We search 14 crystals that contain phosphorus for a minimum direct gap of 0.79 eV, within 0.05 eV. Each candidate needs its own calculation. These use rev-vdW-DF2 in CP2K.

The following table gives the known mean atomic mass of every candidate.

```
candidate	structure	mean atomic mass (u)
Al5GaAs3P3	P3m1	44
AlGa2AsP2	C222_1	51
Al3InAsP3	Pmm2	45
GaB3P2N2	Cm	24
RuAsP	Pmn2_1	69
Ga2PCl	P-6m2	51
NaSrP	P-62m	47
InP	zinc blende	73
Ga2InP3	Imm2	58
Cu3P	ReO3 type	55
In2BP3	I-4m2	56
MgSiP2	I-42d	29
Ga5As3P2	R3m	64
BP	zinc blende	21
```

We know something about crystals that contain phosphorus from earlier results. When their mean atomic mass rises, their minimum direct gap mostly falls. So a candidate with a higher mean atomic mass likely has a smaller minimum direct gap. The first calculation is for MgSiP2. It gives 1.41 eV. The last result is too high. We therefore try Al5GaAs3P3, whose mean atomic mass of 44 u is higher. This gives 1.31 eV. This is too high. So we pick a crystal with a higher mean atomic mass: Cu3P, with 55 u. It gives 0.76 eV. This is the crystal we were looking for. The search stops here.